Looking through crystals of space group P4/mmm that contain tungsten for the density of states near the Fermi level we are after

The goal is a density of states near the Fermi level of 0.395 states/eV per atom, within 0.020 states/eV per atom. The candidates are 11 crystals of space group P4/mmm that contain tungsten. We compute them one by one using r2SCAN+SOC in the unnamed code.

For each candidate, the mean atomic mass is already known. Here it is:

| candidate | mean atomic mass (u) |
|---|---|
| W5Mo3 | 150.9 |
| Ti3Al2W | 63.6 |
| TiTaAl5W | 68.4 |
| Ta3WMo2 | 153.1 |
| TaAl6W | 65.8 |
| Ti3Ru2W | 88.3 |
| Ti3Cu2W | 75.8 |
| TiAl6W | 49.2 |
| Ti3Zn2W | 76.4 |
| NbAl6W | 54.8 |
| WMoSi4 | 65.4 |

Earlier results give us a hint for crystals of space group P4/mmm that contain tungsten. Those with a higher mean atomic mass mostly have a higher density of states near the Fermi level as well. We let this guide the choice.

The search begins with WMoSi4. Its density of states near the Fermi level is 0.070 states/eV per atom. That is too low. So we want a crystal whose mean atomic mass is higher. We take Ti3Ru2W, with a mean atomic mass of 88.3 u. It gives 0.558 states/eV per atom. A linear estimate from the last two points says the mean atomic mass should be about 80.7 u. The closest remaining candidate is Ti3Zn2W, with 76.4 u. Its result is 0.750 states/eV per atom. The rule of thumb fails for Ti3Zn2W. Its result is further from the target. The mean atomic mass is only part of the picture. Since the value exceeds the target, the search moves to a lower mean atomic mass and takes TaAl6W (65.8 u). Its result is 0.408 states/eV per atom. This meets 0.395 states/eV per atom within the tolerance. So the search has found its crystal.